**Worked exercise: searching crystals that contain germanium for a given minimum direct gap**

Problem: which of 8 crystals that contain germanium has a minimum direct gap of 2.019 eV, within 0.070 eV? We calculate the minimum direct gap one candidate at a time, with LDA in FLEUR. All crystal structures had been optimized with PBEsol before the calculations.

The table below gives the known mean atomic mass of every candidate.

```
candidate,structure,mean atomic mass (u)
GeSnTe2,Cm,111.63
TaAlGe2O6,Fm-3m,44.92
SiGe,R3m,50.36
SiGeO4,P-42_1m,27.45
SiGe,P3m1,50.36
HfSiGePbO8,P2,51.20
TiNiGe,half-Heusler,59.73
SiGeSnPbO8,P2,46.22
```

Among crystals that contain germanium, a higher mean atomic mass mostly goes with a smaller minimum direct gap. This is known from earlier results. It helps us choose the next candidate.

1. The first candidate is SiGeO4. Its minimum direct gap comes out as 2.934 eV.
2. That value is too high. A higher mean atomic mass should help, so we try HfSiGePbO8 (51.20 u). The result is 1.529 eV.
3. The linear estimate gives a mean atomic mass of 42.92 u. The best match left is TaAlGe2O6, at 44.92 u. The calculation gives 2.018 eV.

This is within the tolerance. So this crystal is the one we were looking for.